Task: set the biaxial strain in the (010) plane so that the volume per atom of ZrHfSi4 (Pmma) is 16.09 Å³, within 0.01 Å³. Method: PET-OMAD-S. Program: UPET. The available settings are -0.5, 0, +0.5 and +1 %. No other setting can be run.

At +0.5 %, the first run gives 16.19 Å³. The value so far is too high. Since stretching a crystal usually gives it more volume, the next setting is 0 %. It gives 16.10 Å³. The target 16.09 Å³ is met within the tolerance. The search ends here.